## Finding the strain along [0001] under uniaxial stress at which ZrZnP (P-62m) reaches a chosen density

The aim here is to find the strain along [0001] under uniaxial stress at which the density of ZrZnP (P-62m) reaches 6.519 g/cm³, within 0.006 g/cm³. This is done with calculations using PET-MAD-S 1.6 in UPET. Calculations can only be carried out at the following settings: -1.2, 0, +1.2 and +2.4 %.

Starting at 0 %, the calculated value is 6.530 g/cm³.

Because stretching a crystal usually lowers its density, and the value at this point is too high, it makes sense to move to +1.2 %. This run gave 6.500 g/cm³. The search ends without a match. The results for 0 % and +1.2 % bracket the target of 6.519 g/cm³, but both are outside the tolerance, and there is no setting between them. The nearest result is 6.530 g/cm³, from 0 %. Drawing a straight line between the two results gives an estimate of about +0.4 % for the target.